Task: find the share of Nb replaced by Ta at which Nb (bcc) has a density of 15.58 g/cm³, within 0.40 g/cm³. The runs use r2SCAN in the unnamed plane-wave code. We can run the calculation at 0, 25, 50, 75 and 100 % only.

First run: 75 %. Result: 14.62 g/cm³. The value is below the target. The direction is not yet known. A second run at 50 % gives 12.61 g/cm³. The last step went the wrong way. The next run is at 100 %, on the other side. It gives 16.64 g/cm³. The results for 75 % and 100 % bracket 15.58 g/cm³. Both miss the tolerance. We report 75 % as the closest, with 14.62 g/cm³. A straight line through the two results gives about 87 % for the target.